To find the pressure at which In3Cu2Sn (Amm2) has a density of 8.05 g/cm³ (within 0.03 g/cm³), I ran a series of r2SCAN calculations with VASP 6.6.1. The choice is restricted to 0, 1.5, 3 and 4.5 GPa, since those are the only settings at which runs can be made.

A first calculation at 0 GPa comes out at 7.83 g/cm³. At this point the result is too low. We know that pressure raises the density, so the search moves to 1.5 GPa, and that run gives 8.03 g/cm³. That meets the target: at 1.5 GPa the value is 8.03 g/cm³, after two runs in total.